Biaxial strain in the (0001) plane and the in-plane stress of In3Ni2 (P-3m1)

For In3Ni2 (P-3m1), the biaxial strain in the (0001) plane is sought that gives an in-plane stress of 1.652 GPa to within 0.400 GPa. Each setting is evaluated with PBE in the unnamed code. Because the runs were restricted to -2, -1, +1 and +2 %, intermediate settings are not considered here.

Starting at -2 %, the calculation returns -4.112 GPa. As the result is too low and more stretching needs more tensile stress, the search moves to +1 %. That run gives 1.720 GPa. This lies within the tolerance, and the search ends.